For ZrHf2Se5S (P3m1), the biaxial strain in the (0001) plane yielding a mean nearest-neighbour distance of 2.646 Å to within 0.001 Å is sought. PBE+D3(BJ) calculations with the unnamed code are used for this purpose. Runs could be performed at -1.6, -0.8, 0, +0.8 and +1.6 % only.

The search is started at -1.6 %, where 2.634 Å is obtained.

0 % was tried next, because the value so far was too low and stretching a crystal usually moves its atoms apart. It gave 2.646 Å. This result is within the tolerance, so the search was concluded.